**Selecting by bulk modulus among crystals that contain cadmium**

The task is to identify, from 12 crystals that contain cadmium, a crystal whose bulk modulus equals 59.29 GPa within 4.00 GPa. I proceed candidate by candidate, calculating the bulk modulus with PBEsol in VASP 6.6.1. The following table summarises the formation energy of each candidate, taken from calculations carried out earlier.

| candidate | formation energy (eV/atom) |
|---|---|
| Zn3CdF8 (C2/m) | −2.2513 |
| BeCd2SeS2 (P3m1) | −0.6005 |
| CdSnSb2 (I-42d) | 0.0058 |
| Cd2SiGeAs4 (I-4) | −0.0727 |
| MgCdHgTe3 (Imm2) | −0.4384 |
| MgZn8CdO10 (P3m1) | −1.5494 |
| BaCdC2O6 (R-3m) | −1.8490 |
| Mg3CdO4 (P3m1) | −2.2554 |
| RbCdF3 (cubic perovskite) | −2.4315 |
| Cd3Se2S (P-3m1) | −0.4823 |
| Sc2CdO4 (spinel) | −2.9235 |
| MgAl4CdO8 (F-43m) | −2.8029 |

My choice is guided by earlier results for crystals that contain cadmium, in which those with a higher formation energy mostly show a lower bulk modulus.

For BaCdC2O6, the first candidate, I obtain 73.39 GPa. As the value is too high, I went on to MgZn8CdO10, whose formation energy of −1.5494 eV/atom is higher. The calculation gives 137.51 GPa. With MgZn8CdO10 the value went the wrong way, against the expected tendency. Clearly the formation energy does not settle the matter alone, and the search goes on. Since the value exceeds the target, the next candidate should have a higher formation energy. I chose CdSnSb2 (0.0058 eV/atom) and obtained 43.08 GPa. On a linear estimate, the target corresponds to a formation energy of about −0.2612 eV/atom. Among the candidates not yet tried, MgCdHgTe3 is closest with −0.4384 eV/atom. Its result is 39.66 GPa. The result for MgCdHgTe3 does not follow the rule of thumb and lies further from the target. The formation energy is therefore not the only factor, and I continue. As the value is too low, I went on to BeCd2SeS2, whose formation energy of −0.6005 eV/atom is lower. The calculation gives 61.54 GPa. This crystal is the one sought, and five runs were enough to find it.